The task was to find a crystal with an effective hole mass of 0.32 mₑ, within 0.07 mₑ, among 11 crystals that contain lanthanum. Calculations used PBEsol in VASP, one crystal after another. Earlier work had computed the band gap for all candidates. The values follow.

```json
[
  {"candidate": "Na3CaLaSe4", "structure": "P-43m", "band gap (eV)": 2.455},
  {"candidate": "LaScPbO4", "structure": "I4mm", "band gap (eV)": 2.040},
  {"candidate": "NaLiLa2Sn4O12", "structure": "Pm", "band gap (eV)": 2.270},
  {"candidate": "LaIn2BiO6", "structure": "P-3m1", "band gap (eV)": 1.486},
  {"candidate": "LaTiNO2", "structure": "Pmma", "band gap (eV)": 0.725},
  {"candidate": "La4ZrSi2O12", "structure": "R-3", "band gap (eV)": 3.855},
  {"candidate": "CsLaTe2", "structure": "R-3m", "band gap (eV)": 1.502},
  {"candidate": "K2LaAlTe4", "structure": "C2/m", "band gap (eV)": 0.339},
  {"candidate": "LaLuAl2O6", "structure": "Fm-3m", "band gap (eV)": 3.185},
  {"candidate": "LaAlSe3", "structure": "R-3c", "band gap (eV)": 0.633},
  {"candidate": "KLaHf2O6", "structure": "Amm2", "band gap (eV)": 3.485}
]
```

The choice followed earlier results for crystals that contain lanthanum. In these, the effective hole mass was mostly larger where the band gap was larger.

First came La4ZrSi2O12. Its effective hole mass was 1.48 mₑ. The result was above the target. We chose LaScPbO4, whose band gap was smaller at 2.040 eV. It gave 0.86 mₑ. A straight line through the last two results put the target at a band gap of about 0.459 eV. Of the crystals left, K2LaAlTe4 came nearest, with 0.339 eV. It gave 0.28 mₑ. This was the crystal we were looking for. The search stopped.